Target maximum zone-centre phonon frequency without LO shift within a set of crystals that contain germanium

This report tracks a search among 11 crystals that contain germanium for a maximum zone-centre phonon frequency without LO shift of 769.9 cm⁻¹ within 30.0 cm⁻¹, using SevenNet-0 in SevenNet, one candidate per run. Known mean nearest-neighbour distance of the candidates, from earlier calculations:

| candidate | mean nearest-neighbour distance (Å) |
|---|---|
| MgZn2GeO4 (P-42m) | 2.04 |
| Ge4TeSeS2 (Pmmm) | 2.81 |
| HfGe2SnO8 (Cmmm) | 1.95 |
| CoCuSiGe (Pmn2_1) | 2.35 |
| HfGeO4 (P-6m2) | 1.79 |
| CdGeN2 (P2_1/c) | 1.97 |
| Ba2GeTe3 (P-3m1) | 3.32 |
| Zn2SiGeN4 (Pc) | 1.86 |
| La2SiGeO7 (Cm) | 1.82 |
| Si2Ge3Sn (I-4m2) | 2.47 |
| HfSiGePbO8 (Imm2) | 1.88 |

The choice is guided by earlier results for crystals that contain germanium: there, a larger mean nearest-neighbour distance mostly means a lower maximum zone-centre phonon frequency without LO shift.

The first calculation, for Ge4TeSeS2, gives 179.8 cm⁻¹. Below target. The next candidate, HfSiGePbO8, has a smaller mean nearest-neighbour distance of 1.88 Å and gives 784.6 cm⁻¹. This crystal is therefore the one looked for. Search complete after two runs.